Searching germanium-doped crystals for a target substitution energy

To determine which of 10 germanium-doped crystals has a substitution energy of 0.691 eV (tolerance 0.040 eV), successive PBE+D3(BJ) calculations were performed in the unnamed code, one candidate at a time.

Values of distance to the site's neighbours for each candidate, taken from earlier calculations, are listed below.

| candidate | crystal structure | defect | mean distance to neighbours (Å) |
|---|---|---|---|
| Al8Se5S3 | Pm | Ge-doped, cell of 32 atoms | 2.50 |
| Al4Se3S | P3m1 | Ge-doped, cell of 32 atoms | 2.50 |
| SbI3 | R-3 | Ge-doped, −0.5% biaxial strain in the (0001) plane, cell of 32 atoms | 2.91 |
| InSe | R3m | Ge-doped, cell of 28 atoms | 2.63 |
| SbAs7 | Pm | Ge-doped, cell of 32 atoms | 2.57 |
| GaIn3Te2Se2 | P3m1 | Ge-doped, cell of 32 atoms | 2.74 |
| Ga4Te2SeS | P3m1 | Ge-doped, cell of 32 atoms | 2.62 |
| Al3Tl3TeSe5 | Cm | Ge-doped, cell of 36 atoms | 2.71 |
| Ga8Se7S | Cm | Ge-doped, cell of 32 atoms | 2.50 |
| Ga2In2Se3S | P3m1 | Ge-doped, cell of 32 atoms | 2.60 |

Among germanium-doped crystals, earlier results show that a larger distance to the site's neighbours generally goes with a lower substitution energy. This trend guided the choice of candidates. We began with Ge-doped Al8Se5S3, for which the substitution energy was calculated to be 1.573 eV. The result lies above the target. The next candidate, Ge-doped GaIn3Te2Se2, has a larger distance to the site's neighbours (2.74 Å) and gave 0.973 eV. With the result above the target, the search moved to Ge-doped SbI3, whose distance to the site's neighbours is larger at 2.91 Å, and obtained 0.680 eV. This crystal thus satisfies the target of 0.691 eV and concludes the search.